MACE-MPA-0 calculations in MACE are used to identify, among 11 crystals of four elements, a crystal whose Young's modulus equals 326.8 GPa within 9.0 GPa. One candidate is calculated at a time.

For each candidate, the volume per atom obtained in earlier calculations is summarised in the table below.

```
candidate	structure	volume per atom (Å³)
AlCd2AgTe4	Amm2	34.426
Y2PBr2Cl	P4/mmm	29.349
InCoAgSe3	Cm	25.696
LaTiSO6	P312	12.212
Sc2InCu3O6	C2/m	13.586
La3Al2Ga2Cl	Cm	24.790
VCrWN3	P3m1	9.030
Ni4CuAuSn2	R-3m	14.102
Mg2Zn5CdO8	Cm	12.850
AlGaSbAs	Pmm2	26.540
ZrTi2MoN4	P4/mmm	10.629
```

Among crystals of four elements, a lower Young's modulus has mostly been found together with a larger volume per atom in earlier work. The selection is guided accordingly. For Ni4CuAuSn2, chosen as the starting candidate, the Young's modulus is found to be 75.4 GPa. The result lies below the target, and the next candidate is therefore VCrWN3, whose volume per atom is smaller at 9.030 Å³. A value of 332.6 GPa is obtained. The target of 326.8 GPa is thus met by this crystal, and no further candidates were examined.